This entry tracks a search for the strain along [1-100] under uniaxial stress that brings the effective hole mass of K2BrClO6 (R3m) to 2.21 mₑ, within 0.02 mₑ, using PBEsol calculations in the unnamed code. Calculations are available only at the following settings: 0, +1.2, +2.4 and +3.6 %.

Starting from +1.2 %, the first result is 2.10 mₑ.

That is too low, and one run alone does not show which way to move, so a second run was made at +3.6 %. It gives 2.35 mₑ.

A straight line through the last two runs reaches the target at about +2.3 %. The nearest available setting is +2.4 %, which gives 2.22 mₑ.

The search is finished: the result lies within the tolerance, reached in three runs.